The question now is at which biaxial strain in the (0001) plane the density of MnSnO3 (R3c) reaches 6.19 g/cm³, to within 0.01 g/cm³. I answer it with PBEsol calculations in the unnamed code. For this question I work with the settings -2, -1, 0, +1 and +2 % only, because those are the ones at which a run can be done.

To start, I take 0 % and get 6.30 g/cm³. The value so far is too high. Since stretching a crystal usually lowers its density, I move to +1 %, which gives 6.24 g/cm³. The linear estimate from the last two runs is about +1.8 %. The nearest setting I can use is +2 %, and there I obtain 6.19 g/cm³. The result lies within the tolerance of the target, so I am done after three runs.